The candidates are 9 films with (010) faces. The goal is an ionisation energy of 7.1 eV, within 0.1 eV. Each candidate is calculated separately with PBE in GPAW 26.7.0.

The following table lists the band gap of each candidate. These values come from earlier calculations.

```json
[
  {"candidate": "Ge3TeSeS(010)", "crystal structure": "Cm", "film": "10.0 Å", "band gap (eV)": 0.7},
  {"candidate": "BaCa2F6(010)", "crystal structure": "Immm", "film": "8.7 Å", "band gap (eV)": 5.1},
  {"candidate": "Si2Ge(010)", "crystal structure": "Imm2", "film": "11.8 Å, H-capped", "band gap (eV)": 1.0},
  {"candidate": "Al2In3As4P(010)", "crystal structure": "Cm", "film": "6.3 Å", "band gap (eV)": 0.6},
  {"candidate": "BaGa2As2(010)", "crystal structure": "P2_1/c", "film": "20.2 Å", "band gap (eV)": 0.6},
  {"candidate": "Ti2N2O(010)", "crystal structure": "Cmc2_1", "film": "6.1 Å", "band gap (eV)": 2.1},
  {"candidate": "YF3(010)", "crystal structure": "Pnma", "film": "10.4 Å", "band gap (eV)": 7.2},
  {"candidate": "Ge2BiSbTe5(010)", "crystal structure": "Cm", "film": "9.2 Å", "band gap (eV)": 0.0},
  {"candidate": "Ba3Zn2As4(010)", "crystal structure": "C2/m", "film": "4.5 Å", "band gap (eV)": 0.4}
]
```

Earlier results for films with (010) faces show that those with a larger band gap mostly have a higher ionisation energy. This guides the choice of candidates.

1. The search starts with Al2In3As4P(010). The result is 5.2 eV.
2. The value falls short of the target. A crystal with a larger band gap is chosen next: Ti2N2O(010), at 2.1 eV. It gives 4.8 eV.
3. Ti2N2O(010) breaks the expected tendency. Its result is further from the target than before. The band gap is therefore not the only factor. Since the value is too low, the next crystal needs a larger band gap. BaCa2F6(010) has a band gap of 5.1 eV. Its calculated value is 7.1 eV.

This crystal is the one that was looked for. The search ends here.